Target: a mean nearest-neighbour distance of 2.319 Å ± 0.001 Å for Co2Ni2RuSi10 (R3m). Runs with PBEsol in VASP vary the biaxial strain in the (0001) plane until the target is met. Runs are possible only at 0, +1.2, +2.4 and +3.6 %.

The first run, at 0 %, gives 2.299 Å. With the value too low, the search turns to +2.4 %, because stretching a crystal usually moves its atoms apart. The run gives 2.313 Å. A straight line through the last two runs reaches the target near +3.4 %. The nearest available setting is +3.6 %, which gives 2.319 Å. This lies within the tolerance, so the search ends after three runs.